**Searching crystals of four elements for a target band gap**

Which of 17 crystals of four elements reaches a band gap of 1.020 eV, to within 0.100 eV? Candidates are calculated in turn with HSE06@PBE in GPAW. Structural relaxation preceded these calculations and used r2SCAN+D3(BJ).

The table gives the known mean atomic mass of every candidate.

| candidate | mean atomic mass (u) |
|---|---|
| GaBPN (P-6m2) | 31.38 |
| Cd2AsPSe6 (R3) | 80.45 |
| Zn3Bi2S2Cl8 (C2/m) | 64.12 |
| Al8Te2Se3S3 (Cm) | 50.26 |
| MgCd2SnO4 (Amm2) | 53.98 |
| ZrHf2Te2S4 (C2/m) | 92.40 |
| WMo3Se2S6 (Pmm2) | 68.50 |
| GaIn3Se2S2 (P3m1) | 79.53 |
| ZnCdSn2O4 (Imm2) | 59.90 |
| LuBiS2O (P4/nmm) | 92.81 |
| AlB3PN3 (P3m1) | 16.55 |
| ZnCdH4O4 (P2/m) | 24.58 |
| In8Te2Se3S3 (Cm) | 94.18 |
| GaB4As2N3 (Cm) | 30.48 |
| Sn4TeSe4S3 (P3m1) | 84.54 |
| W2SnSe2S4 (Cm) | 85.84 |
| Bi2Sb2Te5Se (Pm) | 137.85 |

Earlier results for crystals of four elements show that those with a higher mean atomic mass mostly have a smaller band gap, and this guides the choice of candidates.

Calculation starts with GaBPN, whose band gap comes out at 1.325 eV.

This is too high, so a crystal with a higher mean atomic mass is next: Al8Te2Se3S3, with 50.26 u. It gives 1.818 eV.

With Al8Te2Se3S3, the result moved the wrong way, a sign that the mean atomic mass does not determine everything. The search proceeds nonetheless. With the result above the target, the search moves to a higher mean atomic mass and takes GaIn3Se2S2 (79.53 u), which gives 1.419 eV.

Since the result exceeds the target, the next choice is In8Te2Se3S3, whose mean atomic mass of 94.18 u is higher. It yields 1.001 eV.

This is the crystal sought, and the search ends.